I looked for the pressure that brings the density of states near the Fermi level of La2Y2Si3 (P-6m2) to 1.03 states/eV per atom, within 0.01 states/eV per atom, using PBE in VASP 6.6.1. Runs are limited to 0, 1.5, 3 and 4.5 GPa, and no other settings are available.

At 0 GPa, the first calculation comes out at 1.07 states/eV per atom.
Since the first run used an extreme setting and its value was too high, the search can only move one way from there. The next run, with 1.5 GPa, gave 1.03 states/eV per atom.
Good enough, as it's inside the tolerance, and the search ends there.